**Finding the share of Al replaced by B that gives AlAs (zinc blende) the wanted Grüneisen parameter**

The question here is what share of Al replaced by B brings the Grüneisen parameter of AlAs (zinc blende) to 0.65, to within 0.01. Calculations with PBEsol in VASP 6.6.1 answer it. The settings we could run are 0, 25, 50, 75 and 100 %. Nothing in between was computed.

Starting point 0 %, result 0.53. The value from the first run is too low, and that run used the end setting of the range. So the only settings worth trying are on the opposite side. With 50 % the result is 0.73. A linear estimate gives about 30 %. The closest available setting is 25 %, with 0.65. Close enough to the target of 0.65. Done after three runs.